At which strain along [001] under uniaxial stress does the volume per atom of Li3TaO4 (Pmn2_1) reach 11.688 Å³, within 0.004 Å³? We answer this with PET-OMat-S calculations in UPET 0.3.1. The available settings are -0.5, 0, +0.5 and +1 %. No other settings can be run.

First run: 0 %, giving 11.636 Å³. So far the result is too low. We know that stretching a crystal usually gives it more volume. This points to +0.5 %, which gives 11.660 Å³. The linear estimate is about +1.08 %. We use +1 %, the nearest setting, and obtain 11.690 Å³. That is close enough to 11.688 Å³. The search stops after three runs.